The task: find the pressure at which Ag2Pd (Immm) has a lattice parameter b of 3.97 Å, give or take 0.01 Å. Each trial is a PBE calculation run in VASP 6.6.1. The available settings are limited to 0, 3, 6 and 9 GPa.

At 3 GPa, the first calculation gives 4.00 Å.
The value so far is too high. Since pressure usually shortens the lattice parameters, the next setting should be 6 GPa. It gives 3.98 Å.
This is within the tolerance, so the search ends here.